# Search for a target density among crystals of two elements

The aim is a crystal among 14 crystals of two elements whose density is 3.136 g/cm³, within 0.600 g/cm³. The density is obtained with r2SCAN in VASP 6.6.1 for one candidate after another.

The candidates and their known mean atomic masses are:

| candidate | structure | mean atomic mass (u) |
|---|---|---|
| TaAg2 | P6_422 | 132.2 |
| NiW3 | Cu3Au type | 152.6 |
| BeCo | CsCl type | 34.0 |
| MgS | P4_2/mnm | 28.2 |
| Ta2S5 | Cmmm | 74.6 |
| TiAl2 | Immm | 33.9 |
| AlAg3 | Fm-3m | 87.6 |
| TiC | P6_3/mmc | 29.9 |
| CoP | NiAs type | 45.0 |
| Si3Pb | Fmm2 | 72.9 |
| MgAl2 | CdI2 type | 26.1 |
| W6Mo | C2/m | 171.3 |
| Ta5B6 | Cmmm | 88.1 |
| NiGe | P6/mmm | 65.7 |

Earlier data on crystals of two elements show that the density is mostly higher where the mean atomic mass is higher. This holds for crystals of two elements and directs the search.

For MgAl2, the first candidate, the density comes out as 2.418 g/cm³. Too low, so the search moves to a higher mean atomic mass. BeCo, with 34.0 u, gives 6.621 g/cm³. Since the value is above the target, MgS is chosen for its lower mean atomic mass of 28.2 u. Its result is 1.989 g/cm³. The result falls short of the target. TiAl2, whose mean atomic mass is higher at 33.9 u, follows and gives 3.501 g/cm³. This is the crystal sought. The search took four runs.